## Searching among crystals that contain tin for a wanted longitudinal speed of sound

Among 13 crystals that contain tin, we look for one with a longitudinal speed of sound of 8.59 km/s, to within 0.20 km/s. Calculations use r2SCAN in VASP, one candidate per run.

For each candidate, the mean nearest-neighbour distance from earlier calculations is listed here.

| candidate | mean nearest-neighbour distance (Å) |
|---|---|
| CsSnCl3 (cubic perovskite) | 3.017 |
| Si6SnPb (R3m) | 2.450 |
| Cd2Sn2AsP3 (C2) | 2.548 |
| InAu2Sn (P-6m2) | 2.833 |
| La3Sn (Cu3Au type) | 3.569 |
| GeSnS4 (P222_1) | 2.285 |
| AuSn (R-3m) | 2.847 |
| SnSiO4 (P-42_1m) | 1.831 |
| NiAu2Sn (P4/mmm) | 2.834 |
| CuPd2Sn (P4/mmm) | 2.773 |
| BaCaSn2O6 (Fm-3m) | 2.209 |
| SiGeSn2O8 (Pmmm) | 1.901 |
| In2CdSnP4 (I-42m) | 2.537 |

Among crystals that contain tin, a larger mean nearest-neighbour distance has mostly gone with a lower longitudinal speed of sound in earlier results, and this guides which candidate we try. For Si6SnPb, the first crystal calculated, the longitudinal speed of sound is 5.62 km/s. Because the result is too low, SnSiO4 is calculated next. Its mean nearest-neighbour distance of 1.831 Å is smaller, and it yields 8.58 km/s. This is the crystal we were looking for, so the search ends here.